Which of 10 films with (110) faces that contain copper has a maximum atomic spin moment of 1.0 μB, within 0.1 μB? We answer this by calculating the maximum atomic spin moment of one candidate after another with PBE in SIESTA 5.4.2. For each candidate, the density of states near the Fermi level from earlier calculations is given below.

| candidate | crystal structure | film | DOS within 0.2 eV of the Fermi level (states/eV per atom) |
|---|---|---|---|
| MnAlCoCu(110) | P4mm | 6.3 Å | 0.58 |
| CoNiCuIr(110) | Pmm2 | 6.4 Å | 1.40 |
| MnAlInCu(110) | P4mm | 4.2 Å | 0.65 |
| CoCu2Ag(110) | P4/mmm | 7.6 Å | 0.71 |
| FeCu3(110) | P4/mmm | 7.2 Å | 0.60 |
| Co2CuAg(110) | P4mm | 5.7 Å | 0.76 |
| Fe3Ni5Cu2(110) | – | 9 Å, Cu at the surface | 0.83 |
| VAlCoCu(110) | P4mm | 5.9 Å | 0.91 |
| Co2Cu(110) | I4/mmm | 9.0 Å | 0.96 |
| TiCoCu2(110) | Pmmm | 6.5 Å | 0.97 |

Among films with (110) faces that contain copper, a higher density of states near the Fermi level mostly goes with a smaller maximum atomic spin moment, according to earlier results. The search uses this trend.

1. As the first candidate, CoCu2Ag(110) has a maximum atomic spin moment of 1.8 μB.
2. The value is too high. We therefore turn to Fe3Ni5Cu2(110), whose density of states near the Fermi level is higher at 0.83 states/eV per atom, and obtain 2.8 μB.
3. Against the rule of thumb, Fe3Ni5Cu2(110) leads away from the target, indicating that the density of states near the Fermi level alone does not decide the result. We continue the search. Being above the target, the result calls for a higher density of states near the Fermi level. The next candidate, TiCoCu2(110) at 0.97 states/eV per atom, gives 1.0 μB.

It is the crystal that was looked for, and the search ends here.